# Finding the biaxial strain in the (001) plane at which WMoS4 (Pm) reaches a target in-plane stress

Calculations with PBE+D3(BJ) in GPAW 26.7.0 were used to determine the biaxial strain in the (001) plane at which WMoS4 (Pm) attains an in-plane stress of −3.117 GPa, within 0.300 GPa. Within this study, runs can be made at -1, -0.5, +0.5 and +1 % and at no other setting.

A first calculation at +0.5 % results in 1.429 GPa. At this stage the result was too high. It is known that more stretching needs more tensile stress, so −0.5 % was chosen next, giving −1.483 GPa. Linear estimation from the last two results places the target near −1.06 %, so we ran −1 %, which yields −3.015 GPa. The result agrees with the target of −3.117 GPa within the tolerance, so the search stopped here.